Which pressure brings the volume per atom of MnFe6Co (Pmm2) to 9.85 Å³ within 0.03 Å³? Runs with PBE in VASP 6.6.1 answer this. The search is limited to 0, 4, 8, 12 and 16 GPa. Runs at other settings are not possible.

The first run, at 0 GPa, gives 10.23 Å³. The current value is too high, and pressure lowers the volume per atom. We therefore try 8 GPa and get 9.97 Å³. The linear estimate is about 11.7 GPa. We use 12 GPa, the nearest setting, and obtain 9.85 Å³. This is within the tolerance, so the search ends.